**In2TeC (R3m): the share of Te replaced by S required for a given volume per atom**

The share of Te replaced by S at which the volume per atom of In2TeC (R3m) reaches 21.1 Å³, within 0.2 Å³, was determined by calculations with MACE-MPA-0 in MACE 0.3.16. Calculations are restricted to the settings 0, 33.3, 66.7 and 100 %, and no others can be run.

A value of 23.0 Å³ was obtained from the first run, at 66.7 %. Too high a value was obtained, and one run does not show which way to go. A second run at 100 % gave 21.2 Å³. This lies within the tolerance, and the search was stopped after two runs.